**Finding the strain along [110] under uniaxial stress at which TaP (I4_1md) reaches a target mean nearest-neighbour distance**

The aim of this numerical experiment is to find the strain along [110] under uniaxial stress at which the mean nearest-neighbour distance of TaP (I4_1md) reaches 2.5271 Å, within 0.0004 Å, using r2SCAN calculations in the unnamed plane-wave code. The setup permits computations at -0.8, 0, +0.8 and +1.6 %, and no further settings are included in the series.

Starting at 0 %, we obtain 2.5256 Å. As the current result is too low and stretching a crystal usually moves its atoms apart, the search continues on the side this indicates, with +1.6 %. That run gives 2.5284 Å. The linear estimate from the last two runs places the target at roughly +0.86 %, so the next run is made at +0.8 %, the nearest setting available. It gives 2.5271 Å. This lies within the tolerance around the target of 2.5271 Å, so the search ends here after three runs.

Below, the runs are listed one by one in the order in which they were made.

```
strain (%),mean nearest-neighbour distance (Å)
0,2.5256
1.6,2.5284
0.8,2.5271
```